## Control of volume per atom in AlCu3 (Fm-3m) by strain along [111] under uniaxial stress

The aim is to find the strain along [111] under uniaxial stress at which AlCu3 (Fm-3m) has a volume per atom of 11.61 Å³, within 0.01 Å³. The volume per atom is calculated with LDA in VASP 6.6.1. Calculations are available only at -0.5, 0, +0.5 and +1 %.

At +0.5 %, the first run yields 11.68 Å³. It is known that stretching a crystal usually gives it more volume. With the value so far too high, the search moves to 0 %, which yields 11.64 Å³. A straight line through the two latest runs meets the target at roughly −0.38 %. The next run is therefore at −0.5 %, the nearest available setting, giving 11.61 Å³. With this result inside the tolerance, the search is complete after three runs.